At which share of S replaced by Se does the lattice parameter a of SnS2 (Fd-3m) reach 10.5482 Å, within 0.0300 Å? We answer this with PBE calculations in the unnamed plane-wave code. Only the settings 0, 25, 50, 87.5 and 100 % are available for runs.

At 87.5 %, the first calculation yields 10.9974 Å. The value lies above the target. A single run gives no direction, so we try 25 % next and obtain 10.6814 Å. The result moves toward the target but falls short, so we continue to 0 % and obtain 10.5511 Å. That is within the tolerance, which ends the search after three runs.